### Finding the pressure at which SnSeS (P3m1) reaches a target volume per atom

Which pressure gives SnSeS (P3m1) a volume per atom of 23.945 Å³? We accept results within 0.100 Å³. The calculations use MACE 0.3.16 with MACE-MPA-0+D3(BJ). The choice is limited to 0, 1, 2, 3 and 4 GPa. A run at a setting in between is not possible.

The first setting is 3 GPa. It gives 22.018 Å³. So far the result is too low. Because pressure lowers the volume per atom, the next setting is 1 GPa. It gives 23.178 Å³. By a straight line through the last two runs, the target lies near -0.3 GPa. The nearest setting is 0 GPa. It yields 23.992 Å³. This meets the target. The search is over after three runs.

All runs described above are listed here in order.

| pressure (GPa) | volume per atom (Å³) |
|---|---|
| 3 | 22.018 |
| 1 | 23.178 |
| 0 | 23.992 |